This search asks which strain along [001] under uniaxial stress gives RuSnPb2O6 (I4/m) a density of 9.076 g/cm³, to within 0.004 g/cm³. Each step is a MACE-MPA-0 calculation in MACE 0.3.16. Only the settings -1.6, -0.8, 0, +0.8 and +1.6 % are available for calculation.

A first calculation at 0 % yields 9.086 g/cm³. The value so far is too high. Since stretching a crystal usually lowers its density, the next run moves to +1.6 %, which gives 9.043 g/cm³.

The target sits somewhere between 0 % and +1.6 %. A run at +0.8 % returns 9.065 g/cm³. Between 0 % and +0.8 %, which are adjacent settings, the result passes through 9.076 g/cm³ somewhere, but neither setting lands close enough. 0 % gets nearest, at 9.086 g/cm³. A straight-line estimate places the crossing at about +0.38 %.

The following table collects each calculation from the text, in the sequence in which it ran.

| strain (%) | density (g/cm³) |
|---|---|
| 0 | 9.086 |
| 1.6 | 9.043 |
| 0.8 | 9.065 |